The search covers 10 crystals that contain molybdenum, looking for a volume per atom of 16.0 Å³ within 0.1 Å³, and each candidate is calculated individually with PBE in VASP.

The table below gives the mean atomic mass of each candidate, which is already available.

| candidate | mean atomic mass (u) |
|---|---|
| TiMoSe4 (P-43m) | 76.62 |
| MoS (CsCl type) | 64.00 |
| MoH3 (P-3m1) | 24.74 |
| TiMoS4 (F-43m) | 45.34 |
| W3Mo2 (Fmmm) | 148.68 |
| Mo5Te (F-43m) | 101.23 |
| BaMoO3 (cubic perovskite) | 56.26 |
| Ti3MoGe8 (C222) | 68.38 |
| TiMo3Ge8 (Pmmm) | 76.40 |
| Li3Al3Mo (P3m1) | 28.25 |

Since earlier results for crystals that contain molybdenum show that a higher mean atomic mass mostly comes with a larger volume per atom, that relation is used to decide which candidate to try.

MoS was calculated first and gives a volume per atom of 13.6 Å³. Being too low, this calls for a candidate with a mean atomic mass that is higher. TiMoSe4, at 76.62 u, gives 27.6 Å³. A straight line through the last two results puts the target at a mean atomic mass of about 66.16 u. Of the remaining candidates, Ti3MoGe8 comes closest at 68.38 u, and it gives 16.0 Å³. This crystal fits the requirement, so no further candidates need to be checked.